Calculations with PBE in Quantum ESPRESSO are used to search 15 crystals that contain bromine. The target is a maximum zone-centre phonon frequency without LO shift of 141.44 cm⁻¹, with a tolerance of 10.00 cm⁻¹. One candidate is calculated at a time.

The table below gives the mean nearest-neighbour distance of each candidate, taken from earlier calculations.

| candidate | structure | mean nearest-neighbour distance (Å) |
|---|---|---|
| CuBr | zinc blende | 2.4784 |
| Mg2PBr | P3m1 | 2.5869 |
| Na2BrCl | R-3m | 2.9138 |
| PbBrCl | P4/nmm | 3.1208 |
| RbBr | rock salt | 3.5078 |
| RbSrIBr2 | P4/mmm | 3.2884 |
| LaBr3 | P6_3/m | 3.1051 |
| CsTlBrF | P4mm | 2.8844 |
| Cs2BrCl | R-3m | 3.5865 |
| RbBrO3 | R3m | 1.9733 |
| BaBrCl | P4/nmm | 3.1824 |
| Cs3BrCl2 | P-3m1 | 3.6485 |
| LiBr | NiAs type | 2.7523 |
| PbIBr | P4/nmm | 3.3148 |
| Rb3BrCl2 | P-3m1 | 3.4737 |

Earlier results for crystals that contain bromine show a pattern. Those with a larger mean nearest-neighbour distance mostly have a lower maximum zone-centre phonon frequency without LO shift. This guides the choice of candidates.

We begin with Na2BrCl. The result is 197.27 cm⁻¹.

The value is too high. A larger mean nearest-neighbour distance is called for, so LaBr3 comes next (3.1051 Å). The result is 148.00 cm⁻¹.

This is the crystal we were looking for.